Let us find the share of In replaced by Al at which GaIn2As3 (Cc) reaches a lattice parameter b of 12.3448 Å, to within 0.0300 Å. We try settings one at a time, calculating each with UPET at the PET-OMat-S+D3(BJ) level. The available settings are limited to 0, 25, 50, 75 and 100 %.

As a starting point we take 25 %, which gives 12.5020 Å. We are above the target and need a second point to find the direction. At 0 %, the result is 12.6840 Å.

The last two runs define a straight line that meets the target at around 47 %. At 50 %, the closest setting, we get 12.3513 Å. The result falls within the tolerance, so the search is finished after three runs.